# Which of the crystals that contain fluorine has the density we are after?

Which of 12 crystals that contain fluorine has a density of 2.52 g/cm³, to within 0.09 g/cm³? We calculate the density for one candidate at a time, using BLYP in SIESTA 5.4.2.

The following table gives the mean atomic mass of each candidate. These values are already known.

```
candidate  structure  mean atomic mass (u)
CaF2        fluorite                 26.02
ScF3       ReO3 type                 25.49
InF3       ReO3 type                 42.95
Cs2IF         P4/mbm                102.93
PbF2        fluorite                 81.73
AlInCu2F8       Immm                 35.07
K2NaCrF6       Fm-3m                 26.72
YF3        ReO3 type                 36.48
InCuF4          Cmmm                 42.39
ZnF2        fluorite                 34.46
AlCuF4          Cmmm                 27.75
SrF2        fluorite                 41.87
```

In earlier results for crystals that contain fluorine, the mean atomic mass and the density mostly rise together, with a higher mean atomic mass going with a higher density. This tells us which candidate to pick.

1. The search starts with AlCuF4, for which we obtain 3.47 g/cm³.
2. Too high. Following the rule of thumb, we move to a lower mean atomic mass and try ScF3 (25.49 u), which gives 2.49 g/cm³.

This lies within the tolerance, so we have found our crystal after two runs.